This search aimed to find the biaxial strain in the (001) plane that brings the density of GeSn3O8 (Pmmm) to 6.783 g/cm³, within 0.008 g/cm³. All runs used PBEsol in VASP 6.6.1. Runs were only possible at -1.5, -1, -0.5 and 0 %.

At 0 %, the first calculation gave 6.673 g/cm³.
Because stretching a crystal usually lowers its density and the last result was too low, the next setting followed directly: -0.5 %. Its run gave 6.729 g/cm³.
Drawing a straight line through the last two results put the target near -0.98 %. The closest setting we could use was -1 %. It gave 6.786 g/cm³.
The target was met at -1 % with 6.786 g/cm³.